Finding the strain along [0001] under uniaxial stress that gives ZrN (NiAs type) its wanted volume per atom

The aim is to find the strain along [0001] under uniaxial stress at which ZrN (NiAs type) attains a volume per atom of 12.056 Å³, to within 0.008 Å³. Calculations with rev-vdW-DF2 in CP2K provide the answer. Runs are available at -1, -0.5, 0, +0.5 and +1 % and at no other settings.

The search starts at 0 %, where the result is 12.132 Å³. The search now has a value that is too high. Because stretching a crystal usually gives it more volume, it turns to -0.5 %, and this run produces 12.094 Å³.

Drawing a straight line through the two latest results puts the target near -1.00 %. At -1 %, the closest setting on offer, the result is 12.056 Å³. This is within the tolerance of the target value, so the search ends.